Which of 10 crystals of space group C2/m that contain sulfur has an effective electron mass of 0.152 mₑ, within 0.010 mₑ, is determined by calculating the effective electron mass of one candidate at a time with PBE in CP2K.

Values of band gap for the candidates, as obtained in earlier calculations, are collected below.

```
candidate  band gap (eV)
RbAu3S2            1.259
Sr2PtSO6           1.801
TiPt2SnS8          0.423
YTaPb2S6           0.709
TlAu3S2            0.727
Cd2SeSO8           1.784
TaPb2BiS6          0.474
Pb6SeS5            0.409
TaPb2SbS6          0.348
Pb2SO5             3.098
```

Earlier results show that for crystals of space group C2/m that contain sulfur the effective electron mass is mostly larger when the band gap is larger. The choice of candidates follows this trend.

The first calculation, for Cd2SeSO8, gives 0.441 mₑ. Since the value exceeds the target, the search moves to a smaller band gap and takes Pb6SeS5 (0.409 eV). Its result is 0.152 mₑ. The result agrees with the target of 0.152 mₑ within the tolerance, and this crystal is therefore the one that was sought.